Which of 15 crystals of space group P2/m has a mean nearest-neighbour distance of 2.72 Å, to within 0.03 Å? To answer this, the mean nearest-neighbour distance is calculated with SevenNet-0 in SevenNet for one candidate at a time. The following table lists the candidates together with their known mean atomic mass.

| candidate | mean atomic mass (u) |
|---|---|
| Cu3Ag3Au2Sn4 | 115.25 |
| Si5Ge | 35.51 |
| TiRe7 | 168.92 |
| Hf2SiGeO8 | 48.81 |
| Li2CoGeO4 | 26.18 |
| RhRu | 101.99 |
| MnCu5 | 62.11 |
| W3Mo | 161.87 |
| Mn5Pd3Pt2 | 98.41 |
| Y4N3F3 | 45.46 |
| FeCo3Ni4 | 58.43 |
| La4SeSO4 | 73.07 |
| HfGe3O8 | 43.70 |
| TiIrRu2O8 | 47.52 |
| Li2VAlO4 | 19.48 |

The choice is guided by a trend in earlier results for crystals of space group P2/m: those with a higher mean atomic mass mostly show a larger mean nearest-neighbour distance.

For TiIrRu2O8, the first candidate, the calculation yields 1.97 Å. Since the value falls short of the target, the next candidate should have a higher mean atomic mass. The choice falls on W3Mo (161.87 u), which gives 2.73 Å. With this value, the crystal meets the target of 2.72 Å and the search is complete after two runs.